The aim was a density of 9.495 g/cm³ for Ta (bcc), to within 0.600 g/cm³, by adjusting the share of Ta replaced by Ti. The calculations used PBE in VASP 6.6.1. Please keep in mind that only 0, 25, 50, 75 and 100 % can be computed. Intermediate settings are not accessible.

At 50 %, the calculation gives 10.853 g/cm³. The value is above the target. Since one point does not indicate the direction, I tried 25 % next, which gave 13.652 g/cm³. That moved away from the target. Going in the opposite direction, to 100 %, gave 4.633 g/cm³. The results at 50 % and 100 % are on either side of the target. A run at 75 %, in between, gave 7.750 g/cm³. The target of 9.495 g/cm³ falls between the results obtained at the neighbouring settings 50 % and 75 %. Neither is within the tolerance, so no setting is found. The closest result is the one for 50 %, namely 10.853 g/cm³. A linear estimate between the two points gives about 61 %.